## Dependence of the band gap of GaInS2 (P6_3mc) on biaxial strain in the (0001) plane, with a search for a set value

The question addressed here is at which biaxial strain in the (0001) plane the band gap of GaInS2 (P6_3mc) equals 1.48 eV to within 0.05 eV. Calculations with r2SCAN+D3(BJ) in VASP are used to answer it. The available runs are restricted to the settings -1.5, 0, +1.5 and +3 %.

Starting at +1.5 %, the calculation returns 1.18 eV. This is below the target, and a single run does not show in which direction to move. A second run is therefore made at 0 %. It gives 1.50 eV. This lies within the tolerance, and the search is complete after two runs. An interpolation between the runs gives about +0.09 % for exactly 1.48 eV.